A search for a given longitudinal speed of sound among crystals that contain arsenic

Which of 11 crystals that contain arsenic has a longitudinal speed of sound of 4.26 km/s, within 0.10 km/s? The longitudinal speed of sound is calculated with LDA in CP2K, one candidate at a time. Before starting, look at the volume per atom of the candidates, which earlier calculations provide:

```
candidate,structure,volume per atom (Å³)
B3SbAsP,P3m1,13.98
Al4SbAsP2,P-42m,22.50
AlIn3SbAsP2,Cm,26.21
In4SbAsP2,P-42m,27.67
Al4AsP3,Amm2,20.56
Al3AsP2,Imm2,20.74
GaIn3BiAs3,Amm2,28.39
AsNO,I2_12_12_1,14.28
Al3Sb2As,Imm2,26.23
AlGa2As3,I-4m2,22.25
AlAs,zinc blende,22.32
```

To pick the next candidate, we use a trend seen in earlier results for crystals that contain arsenic: a larger volume per atom mostly comes with a lower longitudinal speed of sound. The first candidate is AlIn3SbAsP2, with a longitudinal speed of sound of 4.60 km/s. Too high. A larger volume per atom is needed, so In4SbAsP2 (27.67 Å³) is next, giving 4.24 km/s. Since the result lies within the tolerance, the search is over and this crystal is the one sought.